To find which of 11 crystals of space group Pm that contain germanium reaches a mean nearest-neighbour distance of 2.482 Å within 0.030 Å, calculations with MACE-MPA-0 in MACE are made candidate by candidate. Already known for each candidate is the mean atomic mass, given in the following table.

```
candidate      mean atomic mass (u)
SiGe                           50.4
Pt2Ir2SiGe3                   127.6
SiGeSnN4                       39.4
WGeO5                          48.1
Ti2Ni2Si3Ge                    46.3
PdPt5SiGe2                    139.5
ZrTa2NbSi3Ge                   87.9
HfSi2GeO8                      36.3
Hf5GeN8                        76.9
Ge3Sn4Pb                      112.5
Ti3CoNi2Si2Ge                  49.9
```

Earlier results for crystals of space group Pm that contain germanium show that those with a higher mean atomic mass mostly have a larger mean nearest-neighbour distance, which guides the choice among these candidates.

To begin with, SiGe is calculated and yields 2.390 Å. The value falls short, so the choice falls on a higher mean atomic mass: Hf5GeN8 (76.9 u) yields 2.006 Å. Against expectation, Hf5GeN8 led away from the target, so factors besides the mean atomic mass matter. The search continues nonetheless. Next, because the value is too low, comes PdPt5SiGe2, whose mean atomic mass of 139.5 u is higher. Its result is 2.483 Å. Since this is within the tolerance of the target value, this crystal is the one that was looked for, found after three runs.